The task: among 10 crystals that contain nitrogen, find one with a Fermi velocity of 3.52 ×10⁵ m/s, within 0.10 ×10⁵ m/s. Each candidate is calculated in turn with optB86b-vdW in VASP 6.6.1. The geometry was not relaxed here. That step used PBE beforehand. For every candidate, the mean atomic mass is known in advance:

\begin{tabular}{lr}
\hline
candidate & mean atomic mass (u) \\
\hline
NbN (NiAs type) & 53 \\
ZrTiN2 (P-3m1) & 42 \\
TaMoCN (P3m1) & 76 \\
ZrAlN2 (P-3m1) & 37 \\
AlWN2 (P3m1) & 60 \\
TiNbCN (R3m) & 42 \\
Ti2CN (R-3m) & 30 \\
Nb2CN (Imm2) & 53 \\
ZrRuN2 (P-3m1) & 55 \\
ZrWN2 (P-3m1) & 76 \\
\hline
\end{tabular}

Among crystals that contain nitrogen, a higher mean atomic mass mostly goes with a lower Fermi velocity. Earlier results show this. We use it to pick the next candidate.

The search begins with Nb2CN. It gives 3.34 ×10⁵ m/s.

The value is below the target. Next is ZrTiN2, with a lower mean atomic mass of 42 u. It gives 3.58 ×10⁵ m/s.

The search ends with ZrTiN2. Its value of 3.58 ×10⁵ m/s lies within the tolerance. Total: two runs.